The task was to identify which of 13 crystals of space group R-3m has a density of 3.445 g/cm³ within 0.300 g/cm³. The density was computed successively for individual candidates with SevenNet-l3i5 in SevenNet. The following table gives the known mean atomic mass of each candidate.

```
candidate	mean atomic mass (u)
Cs2LiLuCl6	66
Cu3Pt	96
Hf4TiC5	82
NiCu	61
Ni3Au	93
Mg2InN	44
CuRhO2	50
Ti4AlN5	29
Zr2Ti2C3N	41
ZrGe5N8	40
HfTaO4	71
CaLi2Mn3O8	25
CoPtO2	72
```

Earlier results for crystals of space group R-3m show that those with a higher mean atomic mass mostly have a higher density. This trend was used to guide the choice among the candidates.

We began with NiCu, for which the density is 9.062 g/cm³. As the result exceeds the target, we turned to a crystal with a lower mean atomic mass, namely CaLi2Mn3O8 (25 u), which yields 3.434 g/cm³. The result lies within the tolerance, and this crystal is therefore the one sought.